Selecting from crystals of space group I2_12_12_1 by their formation energies

Among 10 crystals of space group I2_12_12_1, we look for one whose formation energy comes to −1.421 eV/atom, allowing 0.050 eV/atom. The formation energy is obtained with PBE in CP2K, candidate by candidate. Values of the volume per atom, known from earlier calculations, are available for all candidates and are gathered below.

```json
[
  {"candidate": "LaTiS2N", "volume per atom (Å³)": 18.3},
  {"candidate": "LaTiNO2", "volume per atom (Å³)": 12.5},
  {"candidate": "GaCuAsCl", "volume per atom (Å³)": 23.3},
  {"candidate": "Al4AsP3", "volume per atom (Å³)": 21.5},
  {"candidate": "ZnGeAsP", "volume per atom (Å³)": 22.2},
  {"candidate": "GaAuAsCl", "volume per atom (Å³)": 28.0},
  {"candidate": "HfSiGeN4", "volume per atom (Å³)": 11.5},
  {"candidate": "LaTiSe2N", "volume per atom (Å³)": 20.4},
  {"candidate": "ZrHfSiN4", "volume per atom (Å³)": 12.5},
  {"candidate": "In4AsP3", "volume per atom (Å³)": 27.4}
]
```

Within crystals of space group I2_12_12_1, earlier results show the formation energy mostly rising as the volume per atom does, so that a larger volume per atom points to a higher formation energy. This guides the selection.

Calculated first, Al4AsP3 has a formation energy of −0.633 eV/atom. Above the target as it is, this result calls for a crystal with a smaller volume per atom. The choice falls on LaTiS2N, with 18.3 Å³, which gives −1.637 eV/atom. Fitting a straight line to the last two results gives about 19.0 Å³ as the volume per atom for the target. With 20.4 Å³, LaTiSe2N is the nearest candidate left, and it comes out at −1.410 eV/atom. Since this falls within the tolerance, the search is complete and this crystal is the answer.